# Selecting from films that contain magnesium by ionisation energy

Calculations with PBE in VASP are used to find which of 16 films that contain magnesium has an ionisation energy of 6.3 eV. Candidates are taken one by one, and a deviation of up to 0.1 eV is accepted. Relaxation of the structures was done earlier, using PBEsol.

The table below gives the band gap of every candidate, taken from earlier calculations.

```
candidate         crystal structure                     film  band gap (eV)
MgZn4S5(100)                    I-4                    4.3 Å          2.235
MgZn2O3(11-20)                 P3m1                    9.7 Å          1.644
MgZn3O4(11-20)                  R3m                    6.4 Å          1.701
MgV2O6(110)                    C2/m                    9.8 Å          2.486
SrMg2Bi2(11-20)               P-3m1                    9.6 Å          0.688
MgSiO3(100)                    C2/m                    5.2 Å          2.938
MgTi2O5(001)                   Cmcm                   10.0 Å          2.260
Mg3H2I2Cl2(100)                   –    7 Å, I at the surface          2.492
MgSiN2(110)                   I-42d                   14.7 Å          2.750
MgO2(11-20)                    R-3m                    4.8 Å          2.000
LiMgN(001)                     Pnma                   10.0 Å          0.421
Mg2As2O7(110)                  C2/m                    5.1 Å          3.407
Mg2Si2SO5(100)                    –   12 Å, S at the surface          2.545
MgO(110)                          –  10 Å, Mg at the surface          2.077
Mg3H2Br2Cl2(100)                  –   7 Å, Br at the surface          4.228
MgGaInO4(11-20)                 R3m                    8.4 Å          1.840
```

Among films that contain magnesium, a larger band gap mostly goes with a higher ionisation energy, according to earlier results. The search uses this as a guide.

The search starts with Mg3H2I2Cl2(100), which gives 5.6 eV. That is too low, so the next candidate has a larger band gap: MgSiO3(100), with 2.938 eV. It gives 6.3 eV. That matches the target of 6.3 eV, so this is the crystal sought. The search stops here.